**Search among crystals that contain nitrogen for a target estimated Vickers hardness**

From a set of 13 crystals that contain nitrogen, a crystal with an estimated Vickers hardness of 5 GPa, allowing a deviation of 1 GPa, is to be found. Each candidate is calculated individually in UPET at the PET-OMat-S level.

The bulk modulus of each candidate, known from earlier calculations, is listed below.

| candidate | structure | bulk modulus (GPa) |
|---|---|---|
| Al3Ga4N7 | R3m | 177.4 |
| AlGaIn6N8 | P3m1 | 132.0 |
| Al2GaP2N | Imm2 | 99.8 |
| B6PN5 | R3 | 300.7 |
| Ga6AsN5 | P31m | 135.7 |
| In3AsPN | P3m1 | 62.8 |
| Al2GaB2N5 | R3m | 222.9 |
| Si3Sn3N8 | R3 | 171.1 |
| Al5GaAsPN4 | P3 | 124.5 |
| Al3Ga3AsN5 | Cm | 142.4 |
| Al4GaBN6 | P3m1 | 199.9 |
| Sn3N4 | P6_3/m | 109.6 |
| In6Sb5N | P-4m2 | 42.0 |

Among crystals that contain nitrogen, earlier results show that the estimated Vickers hardness is mostly higher where the bulk modulus is higher. The candidates are chosen with this in mind. A first calculation is made for Al3Ga4N7, yielding 17 GPa. This result is above the target, so a crystal with a lower bulk modulus is taken next: Al2GaP2N, whose bulk modulus is 99.8 GPa. It gives 9 GPa. A linear estimate from the last two results places the target near a bulk modulus of 61.0 GPa. The closest remaining candidate is In3AsPN, at 62.8 GPa, which yields 4 GPa. With this result inside the tolerance, the crystal is identified as the one sought, after three runs.